## Finding the pressure that gives Si2GeN4 (R3m) a target mean nearest-neighbour distance

Goal: a mean nearest-neighbour distance of 1.842 Å for Si2GeN4 (R3m), within 0.002 Å, by varying the pressure. All runs use PBEsol in VASP. Only the settings 0, 4, 8 and 16 GPa are available for runs.

A first run at 0 GPa yields 1.846 Å. The current value is too high. Since pressure usually brings the atoms closer together, the next run uses 8 GPa, which gives 1.828 Å. The target lies between the results at 0 GPa and 8 GPa, so the next run is at 4 GPa, between them. It gives 1.837 Å. The results for 0 GPa and 4 GPa bracket 1.842 Å, and no setting lies between them. Both miss the tolerance. 0 GPa is the closer, at 1.846 Å. A straight line through the two results crosses the target at about 1.8 GPa.